The band gap of ZrTiPb2O6 (R3m) should come to 2.476 eV, within 0.006 eV. The biaxial strain in the (0001) plane that achieves this is sought with PBEsol in VASP. Runs are possible only at -1.6, -0.8, 0, +0.8 and +1.6 %.

Run one: 0 %, giving 2.542 eV. The value exceeds the target. To find the direction, a second run is made at -1.6 %. Result: 2.477 eV. Close enough to 2.476 eV. The search stops after two runs.